At which pressure does the lattice parameter a of NaN3 (R-3m) reach 3.377 Å, within 0.020 Å? Calculations with r2SCAN in VASP 6.6.1 answer this. The search is limited to the settings 0, 1.5, 3 and 6 GPa, since runs are possible there and nowhere else.

The first run, at 3 GPa, gives 3.432 Å. The current result is too high, and pressure usually shortens the lattice parameters. The search therefore continues with 6 GPa, which gives 3.330 Å. Among the available settings, none hits the target. The results for 3 GPa and 6 GPa bracket 3.377 Å, and these two settings are neighbours. The better of them is 6 GPa, with 3.330 Å. By linear interpolation, the target would be reached at roughly 4.6 GPa.